# Searching among films with (100) faces that contain phosphorus for a crystal with a set ionisation energy

Using PBEsol in Quantum ESPRESSO 7.5, I calculate the ionisation energy of 15 films with (100) faces that contain phosphorus one at a time until one reaches 5.276 eV within 0.080 eV. The mean nearest-neighbour distance of each candidate is known from earlier calculations and is listed below.

| candidate | crystal structure | film | mean nearest-neighbour distance (Å) |
|---|---|---|---|
| Hf4P4C(100) | I4/mmm | 4.5 Å | 2.352 |
| Ga3As2P(100) | Imm2 | 4.0 Å | 2.337 |
| BaLiGaP2(100) | I-4m2 | 7.9 Å | 2.490 |
| Al6SbAsP4(100) | – | 8 Å, Sb at the surface | 2.363 |
| Ga5As3P2(100) | Imm2 | 7.9 Å | 2.367 |
| Ga2PN(100) | Pmn2_1 | 5.2 Å | 1.999 |
| In5Sb3P2(100) | Imm2 | 6.6 Å | 2.626 |
| NaLaCd4P4(100) | P2/m | 14.0 Å | 2.631 |
| Ga2InAs2P(100) | I-4m2 | 8.1 Å | 2.431 |
| LiMnPO4(100) | I-4 | 12.1 Å | 1.664 |
| Ga3AsP2(100) | Imm2 | 7.8 Å | 2.350 |
| Al3AsP2(100) | – | 8 Å, As at the surface | 2.354 |
| Al2GaAsP2(100) | Imm2 | 11.7 Å | 2.359 |
| AlPS4(100) | I-4 | 8.3 Å | 2.081 |
| LiZnPS4(100) | I-4 | 8.6 Å | 2.119 |

In earlier results for films with (100) faces that contain phosphorus, the ionisation energy mostly went down when the mean nearest-neighbour distance went up. This guides the search. The search begins with NaLaCd4P4(100). Its ionisation energy is 4.326 eV. Below the target. A crystal with a smaller mean nearest-neighbour distance comes next, Ga3AsP2(100) with 2.350 Å, giving 5.228 eV. With this crystal the search is complete after two runs.